I searched 9 crystals that contain indium for one with a mean nearest-neighbour distance of 2.2379 Å, allowing 0.0200 Å either way. The mean nearest-neighbour distance of each candidate came from a separate PET-OMAD-S+D3(BJ) calculation in UPET 0.3.1. The mean atomic mass of every candidate was known beforehand. Here it is:

```
candidate,structure,mean atomic mass (u)
Sc2AlInN4,C2/m,35.97
Sc3In2N5,R-3m,43.45
Al2InP3,P3m1,43.62
YScInN3,P3m1,48.45
Ga2InN3,P3m1,49.38
AlIn3P4,Pmm2,61.92
InAs,zinc blende,94.87
Ga3InN4,Pmc2_1,47.50
Al2In5As6N,Imm2,77.97
```

For crystals that contain indium, earlier results suggest a trend: the mean atomic mass and the mean nearest-neighbour distance tend to rise together, so those with a higher mean atomic mass mostly have a larger mean nearest-neighbour distance. This guides which one to pick. Starting with AlIn3P4, the calculated mean nearest-neighbour distance is 2.4335 Å. The value is too high. Going to a lower mean atomic mass leads to Al2InP3 at 43.62 u, which gives 2.3708 Å. Too high, so the next choice is a crystal whose mean atomic mass is lower. That is Sc2AlInN4, at 35.97 u, and it comes out at 2.1394 Å. Drawing a straight line through the last two points, the target should lie near a mean atomic mass of 39.23 u. The closest remaining candidate is Sc3In2N5 at 43.45 u, which gives 2.2428 Å. This is close enough to the target of 2.2379 Å, so the search ends here, after four runs.